Suppose we want the volume per atom of CaPb2I6 (P3m1) to be 40.70 Å³, within 0.05 Å³. At which biaxial strain in the (0001) plane does this happen? We find out through calculations with PBE+D3(BJ), run in Quantum ESPRESSO. Only -0.75, 0, +0.75 and +1.5 % are available as settings for the runs, and any answer must be chosen from among them.

To get started, we calculate at 0 % and obtain 41.02 Å³. Because the current value is too high, we need to push it the other way. Here a basic physical fact helps: stretching a crystal usually gives it more volume. Following it, we choose -0.75 % and obtain 40.67 Å³. That result is close enough to the target, 40.70 Å³, and the search ends after two runs.